What pressure brings the lattice parameter c of Ni3Cu3Sn2 (Pm) to a target value

To find the pressure at which the lattice parameter c of Ni3Cu3Sn2 (Pm) comes to 5.3201 Å (within 0.0060 Å), I ran MACE-MPA-0 calculations in MACE. Keep in mind that calculations could only be done for 0, 2.5, 5 and 10 GPa.

I began at 2.5 GPa and got 5.3480 Å. Here the physics helps: pressure usually shortens the lattice parameters. With the current value too high, the search moves to 10 GPa, giving 5.2670 Å. Drawing a straight line through the last two points puts the target near 5.1 GPa. At 5 GPa, the closest setting available, the result is 5.3186 Å. With that, the target is met within tolerance and no further runs are needed.

Below is each run mentioned above, listed in the order it was made.

```
pressure (GPa)   c (Å)
2.5             5.3480
10              5.2670
5               5.3186
```